Search among crystals of three elements for a target effective electron mass

Among 11 crystals of three elements, one with an effective electron mass of 0.720 mₑ, within 0.020 mₑ, was sought. Each candidate was calculated in turn with r2SCAN in VASP 6.6.1. The band gap of each candidate was known from earlier calculations and is listed below.

```
candidate  structure  band gap (eV)
GaInO3        I4/mcm           0.99
LaAlO3          R-3c           4.40
ZnHgS2           R3m           0.78
CsRbS         P4/nmm           2.46
Mg5Te3Se2         Cm           2.83
Sc5In3N8        P3m1           1.25
GeSn5N8        F-43m           0.81
KAgBr2         P-3m1           2.83
YAlO3       P6_3/mmc           4.37
SiSn3O8         P3m1           2.65
CaCo2S4       spinel           1.24
```

Candidates were chosen using a trend seen in earlier results for crystals of three elements, where a larger band gap mostly came with a larger effective electron mass. Mg5Te3Se2 was taken as the first candidate. Its effective electron mass was 0.207 mₑ. To raise the value, a larger band gap was needed. LaAlO3, with a band gap of 4.40 eV, came next and gave 0.713 mₑ. The search ended here, since this crystal was the one being looked for.